The minimum direct gap of ZnBeO2 (P3m1) depends on the thickness of a film with (11-20) faces. Using rSCAN in VASP, we search for the setting that brings it to 3.12 eV, within 0.01 eV. The geometries entering these calculations come from an earlier relaxation with PBE. Runs are available at 4.5, 5.9, 7.4 and 8.9 Å and at no other settings.

We begin at 8.9 Å and obtain 2.87 eV.

An extreme setting was tried first. Its result falls short of the target, which leaves settings on one side only. Next: 5.9 Å, with 3.02 eV.

The value moved toward the target without reaching it. Continuing in the same direction, 4.5 Å gives 3.12 eV.

This agrees with the target of 3.12 eV within the tolerance, which concludes the search after three runs.

The runs described in this section are listed below in chronological order.

\begin{tabular}{lr}
\hline
thickness (Å) & minimum direct gap (eV) \\
\hline
8.9 & 2.87 \\
5.9 & 3.02 \\
4.5 & 3.12 \\
\hline
\end{tabular}